At which pressure does the volume per atom of Sr2NiIrO6 (I4/m) come to 12.41 Å³ within 0.04 Å³? This was determined from a series of PBE calculations performed with Quantum ESPRESSO. Runs are available at 0, 4, 8 and 12 GPa and at no other settings.

The first run, at 8 GPa, gives 11.77 Å³. The current value is too low. As pressure lowers the volume per atom, the appropriate next setting is 4 GPa, and this yields 12.06 Å³.

A straight line through the last two runs reaches the target at about -0.8 GPa. The nearest available setting is 0 GPa, which gives 12.39 Å³. As this falls within the tolerance, the search stops, having taken three runs in total.